### Adjusting biaxial strain in the (001) plane to reach a set volume per atom for Cu2O (Pn-3m)

At which biaxial strain in the (001) plane does the volume per atom of Cu2O (Pn-3m) reach 12.989 Å³, within 0.004 Å³? This is answered with rigid-ion Morse calculations in LAMMPS. The accessible settings are limited to -1.2, 0, +1.2 and +2.4 %, and no intermediate values can be run.

At 0 %, the first run gives 12.979 Å³.

To find the direction, a second run is made at +2.4 %, because the first value is too low. The result is 12.876 Å³.

Since the last step went the wrong way, the next run is made at -1.2 % instead, giving 12.989 Å³.

That result lies within the tolerance, so the search stops here after three runs.